One at a time, 9 crystals of space group P2_1 are calculated with SCAN in VASP until one has a band gap of 7.055 eV, within 0.200 eV. The structures had been relaxed beforehand with PBEsol.

The table lists the mean atomic mass of each candidate, which is already known.

| candidate | mean atomic mass (u) |
|---|---|
| Pd2SiGe | 78.4 |
| Ni4Si3Ge | 49.0 |
| SnSiO4 | 35.1 |
| SiCO4 | 17.3 |
| HfNbNO3 | 55.6 |
| ZrHfO4 | 55.6 |
| ZrNbNO3 | 41.0 |
| CoIrSi2 | 76.8 |
| Li2H2SeO5 | 17.5 |

Earlier results for crystals of space group P2_1 show that those with a higher mean atomic mass mostly have a smaller band gap. This guides the choice here, though the rule is drawn from crystals of space group P2_1 only. First candidate: SnSiO4. It gives 2.964 eV. Too low. The next candidate should have a lower mean atomic mass, so SiCO4 (17.3 u) is tried. It gives 7.031 eV. This is the crystal that was looked for, so the search ends here.